**Mean nearest-neighbour distance of InCuAu (Cmcm) as a function of biaxial strain in the (001) plane**

We look for the biaxial strain in the (001) plane at which InCuAu (Cmcm) has a mean nearest-neighbour distance of 2.7054 Å. A deviation of up to 0.0030 Å is accepted. Each run is a PET-MAD-S 1.6 calculation with UPET. The list of possible settings is fixed: -2, -1, 0, +1 and +2 %. Runs at other settings are not possible.

Run 1 is at -2 % and gives 2.6861 Å. The search stands at a value that is too low. It is known that stretching a crystal usually moves its atoms apart. Following that, the next setting is -1 %. It gives 2.7055 Å. That is within the tolerance of the target. The search ends here.